## Among crystals of space group P6/mmm, one crystal with the wanted maximum zone-centre phonon frequency without LO shift

Which of 15 crystals of space group P6/mmm has a maximum zone-centre phonon frequency without LO shift of 442 cm⁻¹, within 30 cm⁻¹? The maximum zone-centre phonon frequency without LO shift is calculated with PBE in VASP, one candidate at a time.

The mean nearest-neighbour distance of every candidate is known from previous calculations and is tabulated as follows.

\begin{tabular}{lr}
\hline
candidate & mean nearest-neighbour distance (Å) \\
\hline
CaAl2 & 2.8584 \\
CdBi2 & 3.2833 \\
SrAu5 & 2.9260 \\
NaIn2 & 3.1501 \\
Hg & 3.2658 \\
VAl2 & 2.5759 \\
LaHg2 & 3.1110 \\
Li3N & 2.0163 \\
NaHg2 & 3.1087 \\
TlBi2 & 3.3573 \\
Ni6MoSi6 & 2.3761 \\
MgB2 & 2.0167 \\
ZrB2 & 2.0699 \\
Sc2O3 & 2.1337 \\
Y2O3 & 2.2982 \\
\hline
\end{tabular}

Within crystals of space group P6/mmm, earlier data show that crystals with a larger mean nearest-neighbour distance mostly have a lower maximum zone-centre phonon frequency without LO shift. This is used to direct the search.

1. The search begins with Hg. Its maximum zone-centre phonon frequency without LO shift is calculated as 50 cm⁻¹.
2. Since the result is too low, VAl2 is chosen next for its smaller mean nearest-neighbour distance of 2.5759 Å. The result is 397 cm⁻¹.
3. By a linear estimate from the last two results, the target corresponds to a mean nearest-neighbour distance of about 2.4864 Å. The nearest remaining candidate is Ni6MoSi6, at 2.3761 Å. It gives 460 cm⁻¹.

The crystal therefore meets the requirement, and the search stops after three runs.